**The strain along [100] under uniaxial stress required for a chosen volume per atom in Zr4ZnPt (C2/m)**

Find the strain along [100] under uniaxial stress for which the volume per atom of Zr4ZnPt (C2/m) is 20.342 Å³, to within 0.007 Å³. The volume per atom comes from PET-OMat-S calculations in UPET. The available settings are 0, +1, +2 and +3 %. There are no runs at any other setting.

The first calculation, at 0 %, yields 20.289 Å³. The value so far is too low. Since stretching a crystal usually gives it more volume, the next setting to try is +1 %, on the side that this points to. It gives 20.340 Å³. That is within the tolerance, so the search stops here.